Using PBE in Quantum ESPRESSO 7.5, we look for the biaxial strain in the (100) plane at which the static permittivity of Na4BrCl3 (I4/mmm) comes to 7.32, with a tolerance of 0.06. Only the settings -0.75, 0, +0.75 and +1.5 % are open to us for calculations.

The search starts at 0 %, where the result is 7.21. Because the result is too low and one run gives no direction, we add a run at -0.75 %, which yields 7.01. Drawing a straight line through the last two results, we place the target at about +0.41 %. At +0.75 %, the nearest setting we can use, the result is 7.53. Settings 0 % and +0.75 % sit next to each other, and their results enclose 7.32. Neither one is close enough, so the search ends without a match. The nearest result comes from 0 % (7.21). Interpolating linearly between them gives about +0.26 %.